# Finding the biaxial strain in the (0001) plane at which Ga4Te3S (P3m1) reaches a target volume per atom

We look for the biaxial strain in the (0001) plane at which Ga4Te3S (P3m1) has a volume per atom of 28.0 Å³. A difference of 0.1 Å³ is allowed. The runs use PBE+D3 in GPAW 26.7.0. Only a fixed set of settings can be used. These are -3, -2, -1 and 0 %.

We start at 0 %. The result is 28.8 Å³.

With the value too high, and knowing that stretching a crystal usually gives it more volume, we choose -2 %. This run gives 28.0 Å³. The result lies within the tolerance of the target value. We stop.